### Tuning the band gap of Li2O (antifluorite) by share of Li replaced by Na

Target: a band gap of 4.5 eV (within 0.2 eV) for Li2O (antifluorite). The share of Li replaced by Na is varied and each setting is calculated with HSE06@PBE in GPAW. Before these calculations, all structures had been relaxed with PBEsol. The answer is limited to the computed settings, which are 0, 37.5, 50, 75 and 100 %.

First run: 0 %, giving 6.7 eV. Because the first run, at the end of the range, gave too high a value, all remaining candidates lie on one side. The next is 50 %, with a result of 4.6 eV. With this run the target of 4.5 eV is reached within the tolerance, after two runs in all.